# Determination of the pressure at which ZrTiO4 (R-3m) attains a specified mean nearest-neighbour distance

This entry determines, by calculations with PBE in CP2K 2026.2, the pressure that brings the mean nearest-neighbour distance of ZrTiO4 (R-3m) to 2.1050 Å within 0.0010 Å. The settings open to calculation are restricted to 0, 3, 6 and 9 GPa.

Starting at 9 GPa, one obtains 2.0884 Å. It is known that pressure usually brings the atoms closer together. With the current value too low, the appropriate next setting is therefore 6 GPa, giving 2.0965 Å. A straight line through the last two runs reaches the target at about 2.9 GPa. The nearest available setting, 3 GPa, gives 2.1050 Å. With 2.1050 Å at 3 GPa, the result is within tolerance, and the search ends after three runs.